The question: at which thickness of a film with (010) faces does the minimum direct gap of ZnCd3Te2Se2 (Cm) reach 1.61 eV, within 0.03 eV? We answer it with rSCAN calculations in GPAW. These calculations start from structures relaxed with PBE. Only 4.4, 6.6, 8.9 and 11.1 Å can be used as settings.

We start at 4.4 Å. The result is 2.32 eV. The first run used the setting at one end of the range, and its value came out too high. Only settings on one side remain, so 6.6 Å is next. It gives 1.83 eV. The last step went the right way, but not far enough. So we go further, to 8.9 Å. This gives 1.77 eV. That moved toward the target but did not reach it. We continue to 11.1 Å, which gives 1.63 eV. This is within the tolerance. The search ends after four runs.